For Ge6TeSe5 (C2/m), the lattice parameter a depends on the pressure. The search seeks a lattice parameter a of 17.385 Å, within 0.010 Å. The calculations use VASP with r2SCAN. Runs can be made at 0, 0.5, 1 and 2 GPa only.

At 0 GPa, the first result is 17.643 Å.
So far the value was too high. The search moved to 1 GPa because pressure usually shortens the lattice parameters. This run gave 17.503 Å.
A straight line through the last two runs reaches the target at about 1.84 GPa. The nearest available setting is 2 GPa. It gives 17.388 Å.
This is close enough to the target. The search took three runs in all.